Crystals of space group P6_3mc screened by maximum zone-centre phonon frequency without LO shift

Which of 9 crystals of space group P6_3mc has a maximum zone-centre phonon frequency without LO shift of 328.40 cm⁻¹, within 20.00 cm⁻¹? We calculate the maximum zone-centre phonon frequency without LO shift with LDA in VASP 6.6.1, one candidate at a time.

From earlier calculations we already know the mean nearest-neighbour distance of every candidate, as the following table shows.

```
candidate  mean nearest-neighbour distance (Å)
MoSeS                                     2.43
NaCdP                                     2.60
In3AsP2                                   2.54
NaMgP                                     2.61
SiC                                       1.88
TiGeC2                                    1.98
AlB2N3                                    1.59
ZnS                                       2.30
NbSiC2                                    1.94
```

Earlier results for crystals of space group P6_3mc show that those with a larger mean nearest-neighbour distance mostly have a lower maximum zone-centre phonon frequency without LO shift, and we use this to guide the choice.

1. NbSiC2 is the first candidate. Its result is 717.70 cm⁻¹.
2. Because the last result is too high, the next choice is MoSeS, a crystal with a larger mean nearest-neighbour distance (2.43 Å). It gives 443.28 cm⁻¹.
3. The value is too high. In3AsP2, whose mean nearest-neighbour distance is larger at 2.54 Å, comes next and gives 331.90 cm⁻¹.

With this result inside the tolerance, the search stops here, after three runs.